There are 10 crystals of two elements to choose from. We want one with a basal-plane phonon-limited resistivity at 300 K of 14 μΩ cm, give or take 1 μΩ cm. Each candidate is calculated in turn with PBEsol in the unnamed plane-wave code.

For each candidate, the Drude plasma energy comes from earlier calculations. They are listed here.

| candidate | Drude plasma energy (eV) |
|---|---|
| RhIr (R-3m) | 9.84 |
| V2Al (I4/mmm) | 4.03 |
| Nb2Mo3 (R-3m) | 7.45 |
| Ru3Mo (P-6m2) | 7.06 |
| Ag2Sn (R-3m) | 7.96 |
| Cu2Ag (I4/mmm) | 8.55 |
| In3Ir2 (P-3m1) | 5.32 |
| MoSi2 (I4/mmm) | 2.43 |
| MgB2 (P6/mmm) | 7.13 |
| ReB2 (P6_3/mmc) | 6.13 |

Among crystals of two elements, a higher Drude plasma energy mostly goes with a lower basal-plane phonon-limited resistivity at 300 K, according to earlier results. The search uses this to pick the next candidate. The search begins with RhIr. The calculation gives 5 μΩ cm. To bring the value up, we need a lower Drude plasma energy. ReB2 has 6.13 eV and gives 12 μΩ cm. A linear estimate puts the ideal Drude plasma energy at about 5.07 eV. Among those left, In3Ir2 is nearest with 5.32 eV. It gives 15 μΩ cm. This crystal is the one that was sought, and the search stops.